Search among films with (11-20) faces that contain selenium for a target minimum direct gap

Of 9 films with (11-20) faces that contain selenium, one was sought with a minimum direct gap of 1.71 eV, within 0.07 eV. The minimum direct gap was calculated candidate by candidate, using r2SCAN in the unnamed code.

The mean nearest-neighbour distance of each candidate was already known from earlier calculations:

```
candidate,crystal structure,film,mean nearest-neighbour distance (Å)
Cd3SeS2(11-20),P-3m1,7.7 Å,2.58
Be3CdSeS3(11-20),R3m,3.6 Å,2.08
ScInSe2(11-20),R3m,3.8 Å,2.70
Zn4HgTe2Se3(11-20),R3m,8.3 Å,2.49
CdHgTeSe(11-20),P3m1,9.1 Å,2.66
Li5Ga5Te8Se2(11-20),–,"11 Å, Se at the surface",2.51
ZnCdSeS(11-20),R3m,8.0 Å,2.41
MgCdSeS(11-20),P3m1,8.3 Å,2.46
Cd2Hg2Te3Se(11-20),R3m,6.9 Å,2.73
```

For films with (11-20) faces that contain selenium, earlier results showed mean nearest-neighbour distance and minimum direct gap moving in opposite directions: where the mean nearest-neighbour distance was larger, the minimum direct gap was mostly smaller. The candidates were chosen accordingly.

1. Run 1 was on Li5Ga5Te8Se2(11-20). The minimum direct gap came to 1.10 eV.
2. To bring the value up toward the target, a smaller mean nearest-neighbour distance was tried: ZnCdSeS(11-20), at 2.41 Å, which gave 2.15 eV.
3. A linear estimate gave a mean nearest-neighbour distance of about 2.45 Å for the target. Among the remaining crystals, MgCdSeS(11-20) (2.46 Å) came nearest. It gave 2.82 eV.
4. The run on MgCdSeS(11-20) did not follow the rule of thumb and took the result away from the target. Other factors besides the mean nearest-neighbour distance were at work. The search went on. Result too high. Moved to a larger mean nearest-neighbour distance with Zn4HgTe2Se3(11-20) (2.49 Å): 1.75 eV.

That matched the target of 1.71 eV within the tolerance, and the search among crystals stopped here.